## Dependence of the lattice parameter a of AlIn2Te2S2 (P3m1) on the pressure

For AlIn2Te2S2 (P3m1), the pressure is varied until the calculated lattice parameter a equals 4.0844 Å within 0.0080 Å. All runs use PBE+D3(BJ) in Quantum ESPRESSO. Calculations are available only at the settings 0, 1.5, 3 and 4.5 GPa.

The initial run is made at 0 GPa and gives 4.2390 Å. At this stage the value was too high. It is known that pressure usually shortens the lattice parameters. The search therefore turned to 3 GPa, and the result was 4.1295 Å. The last two results, joined by a straight line, point to about 4.2 GPa. Since the nearest available setting is 4.5 GPa, the next run is made there. It gives 4.0870 Å. Since this value is within the tolerance of the target value, no further runs are needed.